**Among crystals of space group F-43m that contain nitrogen, one crystal with the wanted band gap**

Calculations with PBEsol in Quantum ESPRESSO 7.5 are used to identify which of 12 crystals of space group F-43m that contain nitrogen reaches a band gap of 3.388 eV, within 0.100 eV. The candidates are treated one at a time.

Previous calculations have established the mean nearest-neighbour distance of all the candidates, which are summarised in the table below.

| candidate | mean nearest-neighbour distance (Å) |
|---|---|
| HfSi5N8 | 1.86 |
| Si5GeN8 | 1.83 |
| Hf5GeN8 | 2.04 |
| TiSi5N8 | 1.85 |
| SiGe5N8 | 1.88 |
| ScAl6GaN8 | 1.91 |
| CsRbW4N12 | 2.13 |
| TiSi4GeN8 | 1.89 |
| ZrSi4GeN8 | 1.90 |
| GeSn5N8 | 2.06 |
| Si4GePbN8 | 1.90 |
| HfSi4GeN8 | 1.90 |

Previous results for crystals of space group F-43m that contain nitrogen reveal that the mean nearest-neighbour distance and the band gap tend to move in opposite directions, those with a larger mean nearest-neighbour distance mostly having a smaller band gap. This helps to narrow the search. The first calculation, for HfSi5N8, yields 3.140 eV. Too low, then. Moving to a smaller mean nearest-neighbour distance leads to TiSi5N8 (1.85 Å), for which the calculation returns 3.146 eV. Since the value is too low, the next candidate should have a smaller mean nearest-neighbour distance. Si5GeN8, with 1.83 Å, gives 3.414 eV. With this value close to 3.388 eV, the search has found its crystal after three runs.